Setting the mean nearest-neighbour distance of CdO (rock salt) with the strain along [001] under uniaxial stress: a worked example

The target is a mean nearest-neighbour distance of 2.25 Å for CdO (rock salt). A deviation of up to 0.01 Å is acceptable. We change the strain along [001] under uniaxial stress and calculate with SCAN in VASP 6.6.1. Keep in mind that only a few settings are available. They are -4.5, -3, -1.5 and 0 %.

The first run is at 0 %. It gives 2.36 Å. The current value is too high. Here the physics helps, since stretching a crystal usually moves its atoms apart. The next setting is therefore -3 %. It gives 2.29 Å.

Let us use a straight line through the last two results. It suggests about -4.7 %. The closest setting we can run is -4.5 %. The result there is 2.25 Å. This is within the tolerance. So the search stops here.